We look for a crystal with a change in volume per atom of 1.6 %, within 0.2 %, among 11 point defects in crystals that contain nitrogen. Each candidate is calculated separately with PET-OMat-S, using UPET.

Previous calculations supply the distance to the site's neighbours of all candidates, as shown in the table below.

| candidate | crystal structure | defect | mean distance to neighbours (Å) |
|---|---|---|---|
| Hf2Ti2AlN3 | P6_3/mmc | 8.33% Zr | 2.275 |
| TaWMoN3 | P3m1 | Cl-doped, cell of 24 atoms | 2.479 |
| Ga3InN4 | P3m1 | O-doped, cell of 32 atoms | 2.129 |
| MoN | P6_3mc | C-doped, cell of 32 atoms | 2.173 |
| TiCrN2 | R-3m | W-doped, cell of 28 atoms | 2.150 |
| Si2GeN4 | spinel | S-doped, cell of 28 atoms | 2.181 |
| ZrMoN2 | P-6m2 | 12.5% W | 2.139 |
| Sc2GaIn3N6 | P4mm | Cd-doped, cell of 48 atoms | 2.437 |
| NbN | NiAs type | 12.5% P | 2.384 |
| InN | wurtzite | Bi-doped, cell of 36 atoms | 2.342 |
| YSc2N3 | C2/m | Ti-doped, cell of 24 atoms | 2.216 |

In earlier results for point defects in crystals that contain nitrogen, candidates with a larger distance to the site's neighbours have mostly had a larger change in volume per atom. This is used here to narrow the choice.

The search starts with O-doped Ga3InN4. Its calculated change in volume per atom is 0.0 %. To raise the value toward the target, we move to a larger distance to the site's neighbours with Ti-doped YSc2N3, whose distance to the site's neighbours is 2.216 Å. Its result is -1.7 %. The result for Ti-doped YSc2N3 went in the opposite direction to what the rule of thumb suggests, so the distance to the site's neighbours is not the whole story. We go on with the search. As the result falls short of the target, we turn to a crystal with a larger distance to the site's neighbours, namely Bi-doped InN (2.342 Å), which yields 1.7 %. Its result matches the target of 1.6 % within the tolerance, so the search stops after three runs with this crystal.